Which biaxial strain in the (0001) plane brings the mean nearest-neighbour distance of AlGa5As6 (R3) to 2.4693 Å, give or take 0.0009 Å? The answer comes from r2SCAN calculations in the unnamed code. The data set covers 0, +1.2, +2.4 and +3.6 % and no intermediate settings.

First, at 0 %: 2.4518 Å. So far the result is too low, and stretching a crystal usually moves its atoms apart. This points to +1.2 % as the next setting. It gives 2.4669 Å. The last step went the right way but not far enough, so the next run goes further, to +3.6 %. It gives 2.4720 Å. A straight line through the last two runs reaches the target at about +2.3 %. The nearest available setting is +2.4 %, which gives 2.4697 Å. Since this lies within the tolerance of the target, no further runs are needed.